**On the biaxial strain in the (100) plane required for a specified in-plane stress in GaAlAs2 (Cm)**

This section seeks the biaxial strain in the (100) plane for which GaAlAs2 (Cm) attains an in-plane stress of 2.47 GPa, allowing a deviation of 0.30 GPa. The in-plane stress is calculated with PET-MAD-S 1.6 using UPET 0.3.1. Runs were possible at -1.6, -0.8, +0.8 and +1.6 % only, and the discussion below is confined to these settings.

Beginning at -0.8 %, the first run returns -1.29 GPa. At +0.8 %, the calculation gives 1.25 GPa. This setting was selected because the preceding value was too low and because more stretching needs more tensile stress.

Linear estimation from the two latest runs suggests a setting of about +1.57 %. The nearest available choice, +1.6 %, is calculated next and yields 2.42 GPa. This is sufficiently close to the target value of 2.47 GPa, and the search ends here.